The question for Al5AsP4 (Imm2) is at which strain along [100] under uniaxial stress its minimum direct gap reaches 1.664 eV, within 0.010 eV. We answer it with r2SCAN calculations in GPAW. The choice is restricted to the settings we can actually run, which are -3, -2, -1 and 0 %.

Our first run is at 0 %. It comes out at 1.785 eV. Too high at the very first setting, which was already at the edge of the range. So the search can only continue on one side, and -1 % is the next stop. It returns 1.732 eV.

A straight line through the last two runs reaches the target at about -2.3 %. The nearest available setting is -2 %, which gives 1.660 eV. That is inside the tolerance, so the search stops here after three runs.

The table below lists every run from this memo in the order it was carried out.

```
strain (%)	minimum direct gap (eV)
0	1.785
-1	1.732
-2	1.660
```